This search looks among 8 crystals of space group P4/mmm for one whose formation energy equals −0.914 eV/atom, within 0.070 eV/atom. Candidates are calculated one after the other with PBEsol in VASP. For all candidates, the mean atomic mass is available before the search begins. The values are as follows.

| candidate | mean atomic mass (u) |
|---|---|
| Cs2SrV4O12 | 39.4 |
| InH2F | 34.0 |
| CdCu | 88.0 |
| Al6Ni3PtRu2 | 61.3 |
| ZrTi3N4 | 36.4 |
| ScNbGa2 | 69.3 |
| Ca2IrSnO6 | 48.7 |
| Fe5Co4Pt | 71.0 |

Among crystals of space group P4/mmm, a higher mean atomic mass has mostly gone with a higher formation energy in earlier results. This trend guides the choice of candidates. The search begins with CdCu, which gives 0.051 eV/atom. To bring the value down, the next candidate should have a lower mean atomic mass. The choice is ScNbGa2, at 69.3 u, which gives −0.437 eV/atom. By a straight line through the two latest results, the target lies near a mean atomic mass of 51.0 u. So next is Ca2IrSnO6, at 48.7 u: −1.837 eV/atom. From the last two points, a straight line predicts a mean atomic mass of roughly 62.3 u. The nearest remaining crystal is Al6Ni3PtRu2, with 61.3 u. It yields −0.728 eV/atom. The search ends here without a match. Judging by the results so far and the rule that guided the search, the wanted crystal should have a mean atomic mass between 48.7 u and 61.3 u, yet none of the untried candidates falls in that range. The closest result came from Al6Ni3PtRu2, at −0.728 eV/atom.